The aim is to find the share of N replaced by C at which the distance to the site's neighbours of TiSiGe2N4O2 (P1) reaches 1.9137 Å, within 0.0010 Å. This is determined by calculations with PBEsol in VASP. The set of admissible settings is restricted to 0, 8.33, 12.5 and 25 %.

A first calculation is carried out at 12.5 %. It gives 1.9109 Å.

The value falls short of the target, but one run alone does not indicate the direction of change. A second calculation at 25 % gives 1.9134 Å. This value agrees with the target of 1.9137 Å within the tolerance, so no further run is required.